## Strain along [0001] under uniaxial stress needed for a given band gap in GeC (P6_3/mmc)

At which strain along [0001] under uniaxial stress does GeC (P6_3/mmc) reach a band gap of 0.88 eV, within 0.02 eV? Runs with HSE06 in VASP answer this. The crystal structures used here had been relaxed with r2SCAN+rVV10. We can compute at -3.6, -2.4, -1.2 and 0 %, and at no setting in between.

Run 1: 0 %, result 1.07 eV. Too high on the first run, which already used an extreme setting. The search can only continue on the opposite side. -2.4 % gives 0.87 eV. The target is met within tolerance after two runs. No further runs.